Target mean nearest-neighbour distance of In4Sb3As (P-43m): determination of the share of In replaced by Al

Calculations with r2SCAN in the unnamed plane-wave code determine the share of In replaced by Al at which the mean nearest-neighbour distance of In4Sb3As (P-43m) comes to 2.5859 Å, within 0.0050 Å. Settings other than 0, 25, 50, 75 and 100 % are not available.

At 50 %, the first result is 2.6226 Å. The result exceeds the target, and one run cannot show the way, so a run at 100 % follows. It yields 2.5702 Å. By a straight line through the last two results, the target lies at about 85 %. Run at the nearest setting, 75 %: 2.5953 Å. Between the neighbouring settings 75 % and 100 %, the results pass the target 2.5859 Å without either coming within the tolerance. Setting 75 % comes closest, with 2.5953 Å. By linear interpolation the target would be reached at about 84 %.